We seek, among 8 crystals that contain aluminium, a crystal whose volume per atom equals 25.28 Å³ to within 0.70 Å³. Each candidate is computed in turn with PBE in the unnamed code. The mean atomic mass of each candidate is already known and listed below.

```
candidate      structure  mean atomic mass (u)
La2LuAl3O9         P-3m1                 45.18
AlAgTe2            I-42d                 97.51
Al5Ga3Au4          P-43m                 94.33
LiAlO2              R-3m                 16.48
Al2CuAuO4          P-6m2                 47.31
V3Al3N8              P-6                 24.70
AlGa2InSb2As2         Cm                 84.33
YAlGaN3             P3m1                 37.94
```

The choice of candidates relies on a trend from earlier results for crystals that contain aluminium: a higher mean atomic mass mostly goes with a larger volume per atom.

We begin with LiAlO2, obtaining 8.27 Å³. Next is AlGa2InSb2As2, whose mean atomic mass of 84.33 u is higher. Its result is 28.28 Å³. Next is Al2CuAuO4, whose mean atomic mass of 47.31 u is lower. Its result is 10.87 Å³. Combining the completed calculations with the search criterion places the mean atomic mass of the sought crystal between 47.31 u and 84.33 u. None of the untested candidates lies within this window. Among the crystals computed so far, AlGa2InSb2As2 came closest, with 28.28 Å³.